## Finding the biaxial strain in the (010) plane that gives TiWO5 (Pmn2_1) the wanted density

We want to find the biaxial strain in the (010) plane that brings the density of TiWO5 (Pmn2_1) to 5.42 g/cm³, within 0.01 g/cm³. The density is calculated with PBE, using CP2K 2026.2. The available settings are limited to -1, -0.5, 0, +0.5 and +1 %, and no runs are possible between or beyond them.

The first run, at 0 %, gives 5.50 g/cm³. With the result too high, the choice of the next setting follows from the fact that stretching a crystal usually lowers its density. Running +0.5 % gives 5.46 g/cm³.

A linear estimate from the last two runs puts the target at about +1.00 %. We run the nearest available setting, +1 %, and get 5.43 g/cm³. That is within the accepted range of the target, so the search finishes here.

For reference, all runs are collected in the following table in the order they were made.

| strain (%) | density (g/cm³) |
|---|---|
| 0 | 5.50 |
| 0.5 | 5.46 |
| 1 | 5.43 |